This search varies the pressure for ZrTi2MoN4 (R3m) until its density comes within 0.01 g/cm³ of 6.87 g/cm³. Each run uses CHGNet 0.3.0 in the chgnet package. Runs are possible only at 0, 1.5, 3 and 4.5 GPa.

Starting at 3 GPa, the calculation returns 6.83 g/cm³. Because pressure raises the density, a value that is too low calls for a step toward 4.5 GPa. That run yields 6.87 g/cm³. The result is close enough to the target of 6.87 g/cm³. The search stops here.